The task is to find the share of Ba replaced by Pb at which BaSe (rock salt) has a volume per atom of 31.83 Å³, to within 0.30 Å³. Calculations with PBEsol, performed in Quantum ESPRESSO 7.5, provide the answer. Runs are available at 0, 25, 50, 75 and 100 % and at no other settings.

We begin at 0 % and obtain 35.26 Å³.

An initial value above the target, obtained at the limit of the range, left settings on only one side to try. Next was 50 %: 31.96 Å³.

This result lies within the tolerance of the target, and the search ends here.